This search covers 10 crystals with the half-Heusler structure. The goal is a linear thermal expansion coefficient at 300 K of 7.6 ×10⁻⁶/K within 0.6 ×10⁻⁶/K, and we calculate candidates one at a time using PET-OMAD-S in UPET.

Earlier calculations give the bulk modulus of each candidate, listed below.

| candidate | bulk modulus (GPa) |
|---|---|
| ZrPdSn | 123.13 |
| TiPtSn | 142.98 |
| ScCuSn | 82.28 |
| TiPtGe | 155.34 |
| InNiBi | 81.50 |
| HfPtGe | 157.04 |
| NaLiS | 43.76 |
| AlCuRu | 161.30 |
| LiHgP | 59.96 |
| NbFeSb | 153.18 |

Among crystals with the half-Heusler structure, a higher bulk modulus has mostly gone with a smaller linear thermal expansion coefficient at 300 K in earlier results. We use that to guide the choice.

1. The search begins with InNiBi. Its linear thermal expansion coefficient at 300 K is 13.6 ×10⁻⁶/K.
2. Being too high, this points towards a higher bulk modulus. The candidate ZrPdSn, with a bulk modulus of 123.13 GPa, gives 9.2 ×10⁻⁶/K.
3. The linear estimate from the last two results is a bulk modulus of about 138.27 GPa. We take TiPtSn, at 142.98 GPa the nearest one left, and get 7.7 ×10⁻⁶/K.

This crystal meets the requirement, which finishes the search after three runs.